Which of these 10 crystals of space group P3m1 has a minimum optical phonon frequency of 49.9 cm⁻¹, within 2.0 cm⁻¹? To find out, I calculate the minimum optical phonon frequency for one candidate at a time with LDA in GPAW. For reference, these are the mean nearest-neighbour distances of the candidates, known from earlier calculations:

```
candidate   mean nearest-neighbour distance (Å)
Si2Ge2SnC                                2.2156
HgCdTe2                                  2.7723
SiGe3                                    2.4038
MgZn2S3                                  2.3067
Al2GaSbAs2                               2.4698
ScAlSe3                                  2.4458
Al6SbAs5                                 2.4526
GaAlAs2                                  2.4366
Al3As2P                                  2.3955
Hg3Te2Se                                 2.7061
```

Earlier results for crystals of space group P3m1 show that those with a larger mean nearest-neighbour distance mostly have a lower minimum optical phonon frequency, so I used that to guide the choice.

The first candidate was HgCdTe2, with a minimum optical phonon frequency of 23.2 cm⁻¹.

The value is too low, so the next choice was Al2GaSbAs2, whose mean nearest-neighbour distance is smaller at 2.4698 Å. It came out at 49.0 cm⁻¹.

Since that is close enough to 49.9 cm⁻¹, this crystal is the one the search was meant to find, and the search ends after two runs.